The density of Cs4As3Cl3 (Cm) as a function of biaxial strain in the (001) plane: locating the target

We want the biaxial strain in the (001) plane at which the density of Cs4As3Cl3 (Cm) comes to 3.33 g/cm³, give or take 0.01 g/cm³, and we are finding it with PBE+D3 in CP2K 2026.2. The available settings are -2, -1, 0, +1 and +2 %, and nothing in between can be run.

The first run, at 0 %, gives 3.27 g/cm³.

So far the result is too low. Since stretching a crystal usually lowers its density, we moved to −1 % next, and that gave 3.33 g/cm³. That is within the tolerance, so the search ends here after two runs.